To find the strain along [1-100] under uniaxial stress at which GaIn3TeSe3 (P3m1) attains a density of 5.53 g/cm³, within 0.01 g/cm³, we performed a series of PBE+D3(BJ) calculations with VASP. Since runs are possible only at -3.6, -2.4, -1.2 and 0 %, the answer is restricted to these values.

We began at 0 %, where the calculation yields 5.50 g/cm³.
It is known that stretching a crystal usually lowers its density. As the current result was too low, this pointed to -2.4 % as the next setting, and the run there gave 5.56 g/cm³.
Drawing a straight line through the last two points suggests that the target is reached at roughly -1.2 %. At the nearest available setting, -1.2 %, the calculation yields 5.53 g/cm³.
The result is thus within the tolerance, and the search concluded after three runs in total.

The runs described above are summarized in the following table in the sequence in which they were made.

| strain (%) | density (g/cm³) |
|---|---|
| 0 | 5.50 |
| -2.4 | 5.56 |
| -1.2 | 5.53 |